For InSb (rock salt), the share of In replaced by Al giving a lattice parameter a of 6.062 Å within 0.020 Å is searched for, using PET-OMat-S as implemented in UPET 0.3.1. The settings considered here are restricted to 0, 25, 50, 75 and 100 %.

At 100 %, a value of 5.749 Å is obtained. The first calculation used the setting at one end of the range and gave a value below the target. The search was accordingly restricted to the remaining side, where 75 % yielded 5.865 Å.

A straight line through the last two runs reaches the target at about 33 %. The nearest available setting, 25 %, gives 6.062 Å. The target is thus reached within the tolerance, and the search was completed after three runs.